# Search among crystals of space group P-3m1 for a given minimum direct gap

This entry records a search among 9 crystals of space group P-3m1 for one with a minimum direct gap of 0.6 eV, to within 0.1 eV. Candidates are calculated one after another using r2SCAN+D3(BJ) in the unnamed plane-wave code. For each candidate, the volume per atom is available from earlier work and is summarised here.

```json
[
  {"candidate": "ScInCu2O4", "volume per atom (Å³)": 13.0},
  {"candidate": "ZrTiS4", "volume per atom (Å³)": 20.9},
  {"candidate": "AlInCu2O4", "volume per atom (Å³)": 11.6},
  {"candidate": "ScGaAu2O4", "volume per atom (Å³)": 12.8},
  {"candidate": "GaInCu2O4", "volume per atom (Å³)": 12.1},
  {"candidate": "HfTiS4", "volume per atom (Å³)": 20.8},
  {"candidate": "LuInCu2O4", "volume per atom (Å³)": 13.9},
  {"candidate": "HfW2O8", "volume per atom (Å³)": 15.9},
  {"candidate": "W2Se3S", "volume per atom (Å³)": 19.8}
]
```

In earlier work on crystals of space group P-3m1, crystals with a larger volume per atom have mostly shown a smaller minimum direct gap. The next candidate is chosen with this in mind.

The search began with W2Se3S. Its minimum direct gap came out as 1.0 eV. As the value is too high, the search moved to a larger volume per atom, choosing ZrTiS4 (20.9 Å³). The calculation gave 0.6 eV. This identifies the crystal in question, and no further candidates were examined.